We want to find the biaxial strain in the (010) plane at which Si3SnO8 (Immm) has a density of 5.11 g/cm³, give or take 0.02 g/cm³. To do so, we run calculations with PBEsol in VASP 6.6.1. Only the following settings can be computed: -3, -1.5, 0, +1.5 and +3 %.

At -1.5 %, the starting point, the result is 5.25 g/cm³. With the current result too high, physics offers a clear hint: stretching a crystal usually lowers its density. Following that hint, the search moves to +1.5 %, which gives 5.01 g/cm³. If the result changed in a straight line, the target would lie at about +0.2 %. The run at 0 %, the nearest available setting, gives 5.12 g/cm³. That result lies within the tolerance, and the search ends here, after three runs.